**Screening of crystals of space group Pm for density**

Which of 13 crystals of space group Pm has a density of 7.197 g/cm³, within 0.300 g/cm³? The density is calculated for one candidate at a time with optB88-vdW in SIESTA.

The mean atomic mass of each candidate is already known:

```
candidate    mean atomic mass (u)
Ga2In2AsP3                   67.1
Co3NiSi3Ge                   49.0
Ti2I3Cl3                     72.8
Ge3SnS4                      58.1
Zn2CdSnO4                    53.2
Ni3IrSi3Ge                   65.6
KLaHfTiO6                    50.0
NiPdPt2Ge4                  105.7
NiRu3Si3Ge                   64.8
Zn2CdGeO4                    47.5
Pt3IrSi3Ge                  116.8
Ni2Pd4GeSn2                  94.8
Pd3IrSi3Ge                   83.5
```

Earlier results for crystals of space group Pm show that those with a higher mean atomic mass mostly have a higher density, which guides the choice of candidates.

The first calculation, of Pd3IrSi3Ge, yields 8.860 g/cm³. Too high, so the search turns to a lower mean atomic mass, choosing NiRu3Si3Ge (64.8 u), which gives 7.725 g/cm³. A straight line through the last two results puts the target at a mean atomic mass of about 56.1 u. Of those left, Ge3SnS4 comes nearest (58.1 u) and gives 4.173 g/cm³. No untried candidate has a mean atomic mass between 58.1 u and 64.8 u, the interval in which the sought crystal is expected to lie according to the results so far and the rule guiding the search. The search therefore closed with NiRu3Si3Ge as the closest case, at 7.725 g/cm³.